Which of 14 nitrogen-doped crystals that contain oxygen has a maximum gap near the Fermi level of 2.151 eV, within 0.090 eV? To answer this, candidates are calculated one after another with r2SCAN in VASP 6.6.1.

Earlier calculations provide the change in volume per atom of each candidate, as listed below.

| candidate | crystal structure | defect | change in volume (%) |
|---|---|---|---|
| Ag2O | Pn-3m | N-doped, cell of 24 atoms | -0.94 |
| NaO | P-62m | N-doped, cell of 36 atoms | 0.98 |
| BaO | rock salt | N-doped, cell of 32 atoms | 0.45 |
| ZnIn4CdO8 | F-43m | N-doped, cell of 28 atoms | 0.48 |
| NaTlO2 | R-3m | N-doped, cell of 28 atoms | 0.74 |
| SiGeO4 | Cmmm | N-doped, cell of 24 atoms | 1.00 |
| BaSrO2 | P-6m2 | N-doped, cell of 36 atoms | 0.76 |
| Al2CO | P-6m2 | N-doped, cell of 32 atoms | 0.23 |
| CsO | Immm | N-doped, cell of 32 atoms | 0.77 |
| Ca3PbO | Pm-3m | N-doped, cell of 35 atoms | 0.47 |
| AlInO3 | R-3 | N-doped, cell of 40 atoms | 0.61 |
| LaP3O9 | C222_1 | N-doped, cell of 26 atoms | 1.34 |
| Li3NbO4 | I-43m | N-doped, cell of 32 atoms | 0.82 |
| Cs3TaO8 | I-42m | N-doped, cell of 24 atoms | 0.82 |

The next candidate was chosen using a trend from earlier results for nitrogen-doped crystals that contain oxygen: a larger change in volume per atom mostly goes with a larger maximum gap near the Fermi level.

We start with N-doped ZnIn4CdO8, which gives a maximum gap near the Fermi level of 0.599 eV. Too low, so a crystal with a larger change in volume per atom is tried: N-doped LaP3O9, at 1.34 %, which gives 3.590 eV. The last two results give a linear estimate of about 0.93 % for the change in volume per atom. Among the candidates left, N-doped NaO is closest with 0.98 %, and its result is 1.204 eV. From a straight line through the last two results, the target should lie at a change in volume per atom of about 1.12 %. N-doped SiGeO4, at 1.00 %, is the nearest of those left and gives 2.184 eV. This crystal meets the target within the tolerance, which ended the search after four runs.